Finding the biaxial strain in the (001) plane that gives TaSbO5 (P2/m) the wanted volume per atom

Using PBEsol in VASP 6.6.1, we search for the biaxial strain in the (001) plane that gives TaSbO5 (P2/m) a volume per atom of 11.83 Å³, within 0.04 Å³. Calculations were possible only at -2.4, -1.2, 0, +1.2 and +2.4 %.

The search begins at 0 %, with a result of 12.27 Å³.
The value so far is too high. Since stretching a crystal usually gives it more volume, the next setting should lie on the side that corrects this, so we try -2.4 %, which gives 11.86 Å³.
With this result inside the tolerance, we can stop the search.